**Finding the pressure that gives CaCO3 (R-3c) a prescribed mean nearest-neighbour distance**

For CaCO3 (R-3c), the mean nearest-neighbour distance depends on the pressure. The aim is to find the setting that gives 1.500 Å within a tolerance of 0.001 Å, and PBEsol calculations in VASP 6.6.1 are used for this. Only a limited set of settings is available for the calculations, namely 0, 2, 4 and 6 GPa.

The search is begun at 0 GPa, where 1.506 Å is found.

It is known that pressure usually brings the atoms closer together. With the current value too high, the setting is therefore moved to 2 GPa, and 1.500 Å is obtained. The value of 1.500 Å at 2 GPa is close enough to 1.500 Å, so no further runs are required.